To find which of 16 crystals of three elements has a band gap of 4.2 eV within 0.2 eV, candidates are calculated one at a time with HSE06@PBE in GPAW. Structural relaxation was done beforehand with PBEsol, a different method from that of the calculations themselves.

The candidates and their known mean atomic mass are as follows:

| candidate | mean atomic mass (u) |
|---|---|
| Ba2SnO4 (I4/mmm) | 65.34 |
| CsAlSe2 (Fd-3m) | 79.46 |
| BaAg2O2 (I4_1/amd) | 77.01 |
| RbK3H4 (Pm-3m) | 25.85 |
| KZnAs (P6_3/mmc) | 59.80 |
| Rb4ClF3 (Pm-3m) | 54.29 |
| LaAlO3 (R-3c) | 42.78 |
| Lu2HgS4 (spinel) | 96.97 |
| KTaS3 (R3m) | 63.25 |
| Zn3TeN4 (Pmn2_1) | 47.47 |
| Ga3PN2 (P-1) | 44.69 |
| SrCaSn (Pnma) | 82.14 |
| Rb2AgSb (Cmcm) | 100.14 |
| SnSO4 (Pnma) | 35.79 |
| RbGaH4 (I-4m2) | 26.54 |
| NaHF2 (I4/mcm) | 15.50 |

Earlier results for crystals of three elements show that those with a higher mean atomic mass mostly have a smaller band gap. This guides the choice of the next candidate.

1. First, CsAlSe2 is calculated. Its band gap is 1.5 eV.
2. To bring the value up, a crystal with a lower mean atomic mass is chosen: Zn3TeN4, at 47.47 u. It gives 1.7 eV.
3. The result is below the target. The next candidate, RbK3H4, has a lower mean atomic mass of 25.85 u and gives 4.1 eV.

That matches the target of 4.2 eV, and the search stops with this crystal.